Among 14 crystals that contain zirconium, we look for a maximum zone-centre phonon frequency without LO shift of 158.5 cm⁻¹, allowing 30.0 cm⁻¹. Candidates are calculated one after another with PET-MAD-S 1.6 in UPET. Earlier calculations give the bulk modulus of each candidate, listed below.

```
candidate	structure	bulk modulus (GPa)
ZrTa3Si2	Pmc2_1	162.3
ZrAg5	P4/mmm	90.2
ZrPtGe	half-Heusler	142.8
ZrSi4GeN8	R3m	254.5
ZrSiO4	Cmmm	251.0
Zr3WSi4	Pm	158.1
Zr2TiNbN4	C2/m	227.8
Zr4HfV2N7	Cm	224.5
Zr3WMo2N6	P3m1	269.4
ZrHfSiGe	Pm	128.7
ZrHfAl4C5	R3m	177.4
ZrHfGeN	R3m	166.7
Zr5HfN6	C2/m	209.2
ZrTiNb2N4	C2/m	243.3
```

For crystals that contain zirconium, earlier results suggest that the maximum zone-centre phonon frequency without LO shift is mostly higher where the bulk modulus is higher, and the search follows this trend.

The first result, for Zr2TiNbN4, is 515.4 cm⁻¹. The value is above the target. The next candidate should have a lower bulk modulus. ZrPtGe has 142.8 GPa, and it gives 203.4 cm⁻¹. By a linear estimate the target lies at a bulk modulus of about 130.6 GPa. ZrHfSiGe (128.7 GPa) is the nearest candidate left and gives 338.3 cm⁻¹. The result for ZrHfSiGe moved away from the target, against the rule of thumb, so the bulk modulus is not all that counts. We continue the search. To bring the value down, the search moves to a lower bulk modulus and takes ZrAg5 (90.2 GPa), which gives 176.2 cm⁻¹. This crystal fits the search, and no further candidates need to be checked.